I looked for one of 10 crystals that contain gallium with an effective hole mass of 0.225 mₑ within 0.030 mₑ, calculating the candidates one by one with PBEsol in VASP.

From earlier calculations, the band gap of each candidate is as follows:

```
candidate          band gap (eV)
Al2GaBP4 (Pmm2)            0.702
V2GaBiO8 (P-1)             1.701
ZnAlGaSe4 (I-4)            1.891
AlGaB3N5 (R3m)             2.266
Al2Ga3InAsN5 (P3)          1.318
Ga2AsP (Cmm2)              1.075
AlGaIn2P4 (P-42m)          1.186
Al5GaSb5As (Pm)            0.382
GaInTeS2 (Imm2)            1.724
AlGa2N3 (Imm2)             2.438
```

Within crystals that contain gallium, earlier results point to a larger effective hole mass for those with a larger band gap in most cases, so I used that as a guide. The first candidate was ZnAlGaSe4, with an effective hole mass of 0.332 mₑ. Being above the target, this pointed towards a smaller band gap, so I took GaInTeS2 next, with a band gap of 1.724 eV, and got 0.532 mₑ. With GaInTeS2 the search went backwards, despite the rule of thumb, so the band gap evidently isn't everything. With the result too high, I turned to AlGaIn2P4, which has a smaller band gap (1.186 eV), and obtained 0.208 mₑ. This crystal fits the target, so no further candidates needed checking.